## Finding the pressure that gives Si5Ge (Imm2) the density I want

The aim is to locate the pressure for which the density of Si5Ge (Imm2) comes to 3.07 g/cm³ within 0.01 g/cm³, using PET-OMat-S in UPET. The calculations can only be done at 0, 2, 4, 6 and 8 GPa, not at values in between.

The search begins at 0 GPa, which gives 2.82 g/cm³. The value so far is too low, and since pressure raises the density, the next setting to try is 4 GPa, which gives 2.95 g/cm³. A straight line through the last two runs reaches the target at about 7.7 GPa. The nearest available setting is 8 GPa, which gives 3.07 g/cm³. This is close enough to the target of 3.07 g/cm³, and the search ends after three runs.